Determination of the pressure at which NiSi2 (fluorite) attains a given lattice parameter a

At what pressure does the lattice parameter a of NiSi2 (fluorite) come to 5.356 Å? A result within 0.002 Å is accepted, and each run is made with PBEsol in CP2K 2026.2. The settings at which a calculation may be performed are restricted to 0, 1.5, 3 and 4.5 GPa.

First, the calculation is carried out at 0 GPa. The result is 5.406 Å.

The next setting is fixed by the observation that pressure usually shortens the lattice parameters. As the present value is too high, the run is made at 3 GPa. It gives 5.373 Å.

Drawing a straight line through the two most recent results places the target at about 4.5 GPa. The calculation is carried out at 4.5 GPa, the setting closest to this, giving 5.357 Å.

This is within the tolerance, and the search is ended.

A summary of all runs is given in the following table, arranged in the order in which they were made.

```
pressure (GPa)  a (Å)
0               5.406
3               5.373
4.5             5.357
```